Among 10 crystals of space group Fm-3m, the aim is to find one with a net spin moment per atom of 0.343 μB, within 0.010 μB, by calculating the net spin moment per atom with PBEsol in GPAW 26.7.0 for one candidate after another. The structures used here had been relaxed beforehand with PBE.

For each candidate, earlier calculations give the density of states near the Fermi level shown in the table.

| candidate | DOS within 0.2 eV of the Fermi level (states/eV per atom) |
|---|---|
| Mg7V | 0.760 |
| Cd2CoTeO6 | 0.601 |
| AlFe3 | 0.885 |
| Sr2ZnReO6 | 0.432 |
| TaRuPb2O6 | 0.424 |
| CoGe2TeO6 | 0.629 |
| La2CoSnO6 | 0.615 |
| Ba2TaRuO6 | 0.402 |
| La2TiCoO6 | 0.505 |
| Ba2CaOsO6 | 0.529 |

Among crystals of space group Fm-3m, a higher density of states near the Fermi level has mostly gone with a larger net spin moment per atom in earlier results, and this guides the search.

1. The search starts with Ba2CaOsO6, which gives 0.164 μB.
2. Too low a result calls for a higher density of states near the Fermi level, and Cd2CoTeO6, with 0.601 states/eV per atom, gives 0.322 μB.
3. By a linear estimate from the last two results, the target corresponds to a density of states near the Fermi level of about 0.611 states/eV per atom. The closest remaining candidate, La2CoSnO6 at 0.615 states/eV per atom, gives 0.287 μB.
4. The result for La2CoSnO6 went the wrong way, which shows that the density of states near the Fermi level is not the only thing that counts. The search continues from here. Since the result is too low, the next candidate has a higher density of states near the Fermi level. This is CoGe2TeO6, at 0.629 states/eV per atom, and it gives 0.301 μB.
5. The value falls short, so the choice falls on a higher density of states near the Fermi level: Mg7V (0.760 states/eV per atom) yields 0.343 μB.

The crystal thus meets the target within the tolerance, and the search ended.